We calculate the volume per atom of V (bcc) with PBE in Quantum ESPRESSO at several values of the pressure, and stop when it reaches 12.79 Å³ within 0.06 Å³. We restrict the search to 0, 5, 10 and 20 GPa, since the setup allows runs at these settings only.

At 0 GPa, the first calculation yields 13.45 Å³. The current value is too high, and pressure lowers the volume per atom. The next run therefore uses 10 GPa and returns 12.80 Å³. The value is close enough to 12.79 Å³, so no further runs follow.